We search 10 crystals of space group R-3 for one with a maximum lasting d-shell moment of 2.925 μB, within 0.100 μB. Each candidate is calculated separately with PBEsol+DMFT in w2dynamics 1.1.5 on the bands of Quantum ESPRESSO 7.5. All crystal structures had been relaxed with PBEsol before these calculations. The calculations assume a paramagnet at 600 K.

Here is the maximum instantaneous d-shell moment of each candidate, taken from earlier calculations.

| candidate | max. instantaneous moment of a d shell (μB) |
|---|---|
| PdSnH6 | 0.78 |
| PdSnCl6 | 1.40 |
| Ti3CoS6 | 1.52 |
| La2MnCdO6 | 3.16 |
| TiMnF6 | 4.90 |
| PdSnF6 | 1.87 |
| La2MnCoO6 | 3.15 |
| Ba2SrRuS6 | 1.99 |
| ZnMoO3 | 1.72 |
| PdSnBr6 | 0.99 |

We use a trend from earlier results for crystals of space group R-3: where the maximum instantaneous d-shell moment is larger, the maximum lasting d-shell moment is mostly larger. For PdSnCl6, the first candidate, the maximum lasting d-shell moment is 1.166 μB. Since the result is too low, the next candidate has a larger maximum instantaneous d-shell moment: La2MnCdO6, at 3.16 μB, giving 2.960 μB. This crystal fits, and the search is done after two runs.